The question addressed here is which of 11 crystals that contain hafnium reaches a formation energy of -1.39 eV/atom, allowing a deviation of 0.10 eV/atom. Candidates were calculated singly with PBE in VASP. Earlier calculations provide the volume per atom for every candidate, as given in the following table.

| candidate | structure | volume per atom (Å³) |
|---|---|---|
| ZrHfTi2Si2Ge2 | Pm | 16.84 |
| HfNiIr2Si4 | Pm | 14.77 |
| ZrHf2GeO8 | Amm2 | 11.23 |
| Sr2ZrHfO6 | P4/m | 14.10 |
| Zr4HfNb2N7 | C2/m | 11.68 |
| ZrHfFe2Si2 | P-62m | 14.78 |
| TbHf3Zn11Fe | P4mm | 17.02 |
| SrCaHfRuO6 | F-43m | 13.02 |
| HfVSi4 | Amm2 | 14.79 |
| SrCaHf2O6 | Cmmm | 13.57 |
| HfTa4NbC2N4 | P3m1 | 11.33 |

Within crystals that contain hafnium, the volume per atom and the formation energy have mostly risen together in earlier results, those with a larger volume per atom having a higher formation energy. The next candidate is chosen accordingly.

Starting with Sr2ZrHfO6, the result is -3.35 eV/atom.

To raise the result, a candidate with a larger volume per atom is needed. TbHf3Zn11Fe, at 17.02 Å³, gives -0.12 eV/atom.

The value lies above the target. HfVSi4, whose volume per atom is smaller at 14.79 Å³, is therefore calculated next and gives -0.40 eV/atom.

The next candidate is HfNiIr2Si4, selected for its smaller volume per atom of 14.77 Å³, since the previous value was too high. Its result is -0.44 eV/atom.

With four runs completed, the search is closed without a result. The wanted crystal is expected to have a volume per atom somewhere between 14.10 Å³ and 14.77 Å³, according to the results and the rule followed throughout, and no untried candidate meets this condition. The closest value was -0.44 eV/atom, found for HfNiIr2Si4.